Our target is a mean nearest-neighbour distance of 2.0971 Å for SrGaSiH (P3m1), within 0.0020 Å. We vary the biaxial strain in the (0001) plane and calculate each setting with PET-MAD-S 1.6 in UPET. We restrict the search to -2, -1, 0, +1 and +2 %, since these are the only settings at which a run is possible.

At 0 %, our first run yields 2.1033 Å. The last value is too high, and stretching a crystal usually moves its atoms apart. So we step to -2 %, where the calculation returns 2.0878 Å. A straight line through the last two runs reaches the target at about -0.8 %. The nearest available setting is -1 %, which gives 2.0957 Å. This result meets the target within the tolerance, and the search ends.